Using VASP with N12, I searched for the share of C replaced by B at which the lattice parameter c of MgCN2 (P6_3/mmc) comes to 9.43 Å, within 0.01 Å. The runs are limited to the following settings: 0, 5.56, 12.5 and 25 %.

Starting point 0 %, result 9.36 Å. First run: an extreme setting, and the value is too low. There is nothing further out in that direction, so the search moves the other way. 5.56 % gives 9.39 Å.

A linear estimate gives about 13.0 %. The closest available setting is 12.5 %, with 9.44 Å. That is within the tolerance, so the search stops here.